Matching a wanted elastic constant C11 across crystals of space group P4/mbm

We search 8 crystals of space group P4/mbm for an elastic constant C11 of 449.53 GPa, allowing 20.00 GPa. One candidate at a time is calculated with MACE-MPA-0 in MACE. From earlier calculations, the candidates have the following mean nearest-neighbour distances:

```
candidate  mean nearest-neighbour distance (Å)
Hf2AlNi2                                 2.588
Al3Ge2                                   2.710
SrHfO3                                   2.199
Y3Ag2                                    3.096
La2Cu2Ag                                 2.836
Nb2MnB2                                  2.163
Cs3CuF5                                  2.406
MnCr2B2                                  2.041
```

Earlier results hold a useful trend for crystals of space group P4/mbm. Their elastic constants C11 mostly fall as their mean nearest-neighbour distances rise, so a larger mean nearest-neighbour distance points to a lower elastic constant C11, and this guides the choice. For the first candidate, Al3Ge2, the result is 35.31 GPa. The value falls short of the target. A crystal with a smaller mean nearest-neighbour distance is next, MnCr2B2 with 2.041 Å, and it gives 541.62 GPa. Joining the last two results by a straight line gives a mean nearest-neighbour distance of about 2.163 Å. Among those left, Nb2MnB2, at 2.163 Å, is nearest. Its result is 450.81 GPa. Its value matches the target of 449.53 GPa within the tolerance, so this is the crystal we were looking for.